The biaxial strain in the (001) plane is sought at which Sn2Pb2TeSeS2 (Pmm2) has a density of 6.232 g/cm³, to within 0.010 g/cm³. The density is calculated with PET-MAD-S 1.6 using UPET. Calculations are available only at the following settings: 0, +1, +2 and +3 %.

The search starts at +1 %, with a result of 6.368 g/cm³. It is known that stretching a crystal usually lowers its density. As the value was too high, the search moved to +3 %, and the result was 6.230 g/cm³. The result agrees with the target of 6.232 g/cm³ within the tolerance, so no further runs were made.